Which biaxial strain in the (110) plane gives TaAl3 (I4/mmm) a maximum zone-centre phonon frequency without LO shift of 417.01 cm⁻¹, within 4.00 cm⁻¹? Runs with PET-OMAD-S in UPET settle it. Calculations can be done at -3.6, -2.4, -1.2 and 0 % and at no other setting.

Starting at 0 % gives 338.81 cm⁻¹. Starting at the extreme setting left a value that is too low. Every remaining setting lies on one side. The next run uses -1.2 % and gives 368.85 cm⁻¹. The last two results, joined by a straight line, hit the target at about -3.1 %. A run at -3.6 %, the nearest setting, gives 418.27 cm⁻¹. The result lies within the tolerance, so no further run is needed.